This search looks for the biaxial strain in the (0001) plane that gives Al2Ni (CdI2 type) a density of 4.637 g/cm³. The tolerance is 0.005 g/cm³. Each run uses MS2 in VASP 6.6.1. Settings are fixed in advance. They are 0, +0.5, +1 and +1.5 %, and runs are possible at these only.

First run: at +1.5 %, the value is 4.530 g/cm³. The value so far is too low. It is known that stretching a crystal usually lowers its density. The next setting is therefore +0.5 %. It gives 4.602 g/cm³. A straight line through the last two runs reaches the target at about +0.01 %. The nearest available setting is 0 %. It gives 4.639 g/cm³. This is within the tolerance. The search ends.